Search over share of O replaced by S for a target volume per atom in CdAl2O4 (spinel)

Sought here is the share of O replaced by S that gives CdAl2O4 (spinel) a volume per atom of 20.05 Å³ within 0.50 Å³. The values come from MACE-MPA-0 in MACE. Sampling is restricted to 0, 25, 50, 87.5 and 100 %, with nothing in between.

Starting at 87.5 % yields 18.49 Å³. That is too low, and one run does not show which way to go, so a second run follows at 50 %. It gives 14.49 Å³. Since the last step moved away from the target, the next run is at 100 % on the other side, giving 19.84 Å³. This falls within the tolerance, so the search for 20.05 Å³ ends with three runs.